Calculations with PET-OMAD-S in UPET are used to find the share of Al replaced by B that brings the mean nearest-neighbour distance of AlAs (zinc blende) to 2.3380 Å, within 0.0400 Å. Calculations can be done at 0, 25, 50, 75 and 100 % and at no other setting.

The search begins at 100 %, with a result of 2.0690 Å. A value that is too low at the outermost setting leaves a single direction open. The search therefore continues with 50 % and obtains 2.2160 Å.

The last two runs, joined by a straight line, point to about 9 %. At 0 %, the nearest setting available, the result is 2.4593 Å. A straight line through the last two runs reaches the target at about 25 %. The nearest setting available is 25 %, which gives 2.2610 Å. No available setting meets the target. The target of 2.3380 Å falls between the results of the neighbours 0 % and 25 %, neither of which is close enough, and the nearer one is 25 % at 2.2610 Å. Linear interpolation places the target at about 15 %.